Let us ask at what pressure the lattice parameter c of KBiO2 (R-3m) equals 18.544 Å, allowing a tolerance of 0.040 Å. The answer comes from calculations with PBE+D3, made in SIESTA. Only a discrete set of settings can be examined here, namely 0, 2.5, 5 and 7.5 GPa.

The first run, at 0 GPa, gives 18.847 Å.
The value so far is too high. Since pressure usually shortens the lattice parameters, the next setting lies on the side that corrects this, and it is 2.5 GPa. It gives 18.545 Å.
This is close enough to the target, and no further run is needed.